Finding the biaxial strain in the (001) plane that gives In2AsP (P-4m2) the wanted volume per atom

The aim was to find the biaxial strain in the (001) plane at which In2AsP (P-4m2) has a volume per atom of 27.330 Å³, to within 0.010 Å³, using GFN1-xTB calculations in tblite 0.8.0. Calculations are available only at -0.5, 0, +0.5 and +1 %, so the answer is limited to these settings.

The first run, at 0 %, gives 27.244 Å³.
So far the result is too low. Because stretching a crystal usually gives it more volume, the search continued with +0.5 % and obtained 27.327 Å³.
This lies within the tolerance around the target of 27.330 Å³, so the search ends after two runs.